**Which value of the thickness of a film with (001) faces gives HfO2 (I4_1/amd) the wanted band gap**

At which thickness of a film with (001) faces does the band gap of HfO2 (I4_1/amd) come to 3.46 eV, within 0.01 eV? We answered this with PW91 calculations in VASP. All structures were first relaxed with PBE. Only 5.3, 7.9, 10.6 and 13.2 Å are available as settings for the runs.

We started at 10.6 Å. This gives 3.52 eV. This is too high. To find the direction, we made a second run at 13.2 Å, which gives 3.46 eV. The result is close enough to 3.46 eV, so no further runs were needed.